At what biaxial strain in the (001) plane does the band gap of Ca2MgP2H4O10 (P-1) reach 5.61 eV, within 0.02 eV? Calculations with vdW-DF-C09 in SIESTA 5.4.2 were used to find out. Be aware that the structures were not relaxed with the same method. The relaxation was done earlier with PBEsol. Bear in mind that we can only look at -2, -1, 0, +1 and +2 %, since those are the settings for which runs can be done here.

At -1 %, the starting point, the result is 5.68 eV.

The result lies above the target. To learn which way to move, a second run was made at +1 %, and it gives 5.52 eV.

A straight line through the last two runs reaches the target at about -0.1 %. The nearest available setting is 0 %, which gives 5.61 eV.

That is close enough to the target of 5.61 eV, and the search ends.